**Si3Ge (P3m1): biaxial strain in the (0001) plane required for a specified mean nearest-neighbour distance**

This search looks for the biaxial strain in the (0001) plane that brings the mean nearest-neighbour distance of Si3Ge (P3m1) to 2.344 Å, to within 0.001 Å, using Tersoff calculations in LAMMPS 22 Jul 2025. The workflow accepts -3, -2, -1 and 0 % as settings and no others.

The initial run is made at −3 % and gives 2.334 Å. The result is too low, and because stretching a crystal usually moves its atoms apart, the search moves to −2 %. This run gives 2.344 Å. That lies within the tolerance, which ends the search.